The aim was to find the pressure for which the lattice parameter a of SrHfCuO4 (I4mm) equals 3.7038 Å within 0.0030 Å. All runs used PBEsol in VASP 6.6.1. Calculations are available only at the following settings: 0, 2.5, 5, 7.5 and 10 GPa.

An initial calculation at 0 GPa yields 3.7562 Å. Because pressure usually shortens the lattice parameters, a value that is too high indicates on which side the target lies. The next run was therefore made at 5 GPa and yielded 3.7294 Å. Drawing a straight line through the two most recent runs gives an estimate of about 9.8 GPa. The nearest setting available is 10 GPa, which yields 3.7056 Å. This lies within the tolerance of the target value, and the search therefore stops here.